The task is to identify which of 13 crystals of 5 elements has a band gap within 0.100 eV of 1.098 eV, calculating the band gap with WC in Quantum ESPRESSO for one candidate at a time. The structures had been relaxed with PBE before these calculations.

The mean atomic mass of each candidate is known in advance:

| candidate | structure | mean atomic mass (u) |
|---|---|---|
| Cs2GaTlI3F3 | R3m | 98 |
| Ta2SiGe2PbC2 | P2 | 96 |
| ZrHfSiGeO8 | I-4m2 | 42 |
| ZrHfTi3W3Si8 | Pmm2 | 74 |
| Al2Cu2SbPCl2 | C2 | 51 |
| KNaPt4Se3S3 | Cm | 98 |
| KNaNbSbO6 | Pmmm | 37 |
| Cs2GaTlCl3F3 | R3m | 70 |
| Sc2AlGaB2N6 | Cm | 24 |
| Ta4NbWCN5 | Pm | 90 |
| CuAg2TeS3I | Cm | 79 |
| LuScAlGaO6 | Cm | 41 |
| SrCaZr2Nb4O16 | C2 | 39 |

Within crystals of 5 elements, earlier results link a higher mean atomic mass to a smaller band gap in most cases. Candidates are chosen with this in mind.

1. The first candidate is Ta4NbWCN5, with a band gap of 0.000 eV.
2. To bring the value up, ZrHfTi3W3Si8 is chosen for its lower mean atomic mass of 74 u. It yields 0.000 eV.
3. Since the value is below the target, the next candidate has a lower mean atomic mass: Al2Cu2SbPCl2 at 51 u, giving 1.116 eV.

This crystal meets the target of 1.098 eV, and the search stops here.